Determination of the biaxial strain in the (001) plane that gives Al2GaInN4 (P-42m) a specified mean nearest-neighbour distance

For Al2GaInN4 (P-42m), the biaxial strain in the (001) plane is varied until the calculated mean nearest-neighbour distance equals 1.943 Å within 0.001 Å. All runs use PET-OMAD-S in UPET. Only the following settings can be evaluated: -0.5, 0, +0.5 and +1 %.

The first run, at 0 %, gives 1.946 Å. At this stage the result is too high. It is known that stretching a crystal usually moves its atoms apart. The search therefore moves to -0.5 %, where the value is 1.943 Å. This is within the tolerance of the target, and the search ends.